We have 11 crystals that contain indium and want the one whose band gap is 2.62 eV, give or take 0.06 eV. Each candidate is calculated separately with SCAN in VASP 6.6.1. The crystal structures were relaxed beforehand with r2SCAN, not with the method used for these values.

For each candidate the mean atomic mass is already available:

| candidate | mean atomic mass (u) |
|---|---|
| In2AuSb3 (P-3m1) | 132 |
| Al3InPN3 (Pm) | 34 |
| YSc2In2N5 (Amm2) | 48 |
| Al2GaIn2P5 (R3m) | 51 |
| Al2Ga3In2BP8 (Pm) | 47 |
| Sc2Al3InN6 (C2/m) | 31 |
| Y2Sc2InN5 (C2/m) | 45 |
| Nb6AlIn (Pm-3) | 87 |
| AlGa2In3Te6 (Cm) | 106 |
| Sr7CaIn2Bi2 (Fmm2) | 108 |
| AlIn4As2P3 (R3m) | 73 |

Earlier results for crystals that contain indium show that those with a higher mean atomic mass mostly have a smaller band gap. That is a useful guide when choosing the next candidate. For Nb6AlIn, the first one tried, the band gap is 0.00 eV. That is too low, so the next candidate should have a lower mean atomic mass: Al3InPN3, with 34 u. It gives 0.18 eV. Too low. A lower mean atomic mass should help, so Sc2Al3InN6 is next, with a mean atomic mass of 31 u, and it gives 2.63 eV. With 2.63 eV, Sc2Al3InN6 is close enough to 2.62 eV. The search needed three runs.